The task is to find, among 11 films that contain nitrogen, a crystal whose ionisation energy lies within 0.080 eV of 3.694 eV. Candidates are calculated one after the other with PW91 in GPAW. The crystal structures had been relaxed with PBEsol before these calculations. Earlier calculations give the following band gap for each of the candidates.

| candidate | crystal structure | film | band gap (eV) |
|---|---|---|---|
| MgZnNF(11-20) | P-6m2 | 3.5 Å | 2.48 |
| ScGaN2(11-20) | P3m1 | 8.4 Å | 1.86 |
| TaNO(100) | C2/m | 6.2 Å | 2.41 |
| InN(11-20) | wurtzite | 5.3 Å | 0.41 |
| Al5GaN6(10-10) | P31m | 14.1 Å | 3.01 |
| Ge3N4(0001) | P6_3/m | 7.7 Å | 0.85 |
| BN(110) | zinc blende | 5.1 Å | 2.60 |
| AlIn5N6(10-10) | P31m | 15.6 Å | 0.58 |
| Sc2AlIn2N5(100) | – | 9 Å, Al at the surface | 0.29 |
| Sc5Al3In2N10(11-20) | – | 8 Å, In at the surface | 0.28 |
| Ga5InN6(10-10) | P31m | 14.6 Å | 1.57 |

Among films that contain nitrogen, a larger band gap has mostly gone with a higher ionisation energy in earlier results, and the search uses this as a guide. Starting with ScGaN2(11-20), the calculation gives 4.433 eV. This is too high, so a crystal with a smaller band gap is next: Ge3N4(0001), whose band gap is 0.85 eV. It gives 5.988 eV. The rule of thumb does not hold for Ge3N4(0001), whose result moved away from the target. Other factors besides the band gap play a part, and the search goes on. With the value too high, a candidate with a smaller band gap follows. Sc5Al3In2N10(11-20), whose band gap is 0.28 eV, gives 3.683 eV. This result, 3.683 eV for Sc5Al3In2N10(11-20), lies within the tolerance, and the search ends after three runs.